Tuning the volume per atom of NaMoSO (R3m) by biaxial strain in the (0001) plane

The question is which biaxial strain in the (0001) plane brings the volume per atom of NaMoSO (R3m) to 13.56 Å³, within 0.03 Å³. Each run uses PBEsol in the unnamed code. Available settings for runs: -1, 0, +1 and +2 %, and none in between.

At 0 %, the result is 13.37 Å³.
The value so far is too low. Since stretching a crystal usually gives it more volume, the next run uses +2 %, which gives 13.72 Å³.
The last two runs, joined by a straight line, point to about +1.1 %. +1 % is the closest available and gives 13.55 Å³.
That is close enough to 13.56 Å³, within tolerance, so no further run is made.